This search looks for the biaxial strain in the (001) plane that brings the mean nearest-neighbour distance of Y2BiO2 (I4/mmm) to 2.4860 Å. A deviation of up to 0.0010 Å is accepted. All runs use PET-OMAD-S in UPET 0.3.1. The set of possible settings was limited to -0.75, 0, +0.75 and +1.5 %.

A first calculation at 0 % returns 2.4702 Å. The value obtained so far is too low. Since stretching a crystal usually moves its atoms apart, the search moves to +1.5 %. This run gives 2.4854 Å. The result falls within the tolerance. In total, the search took two runs.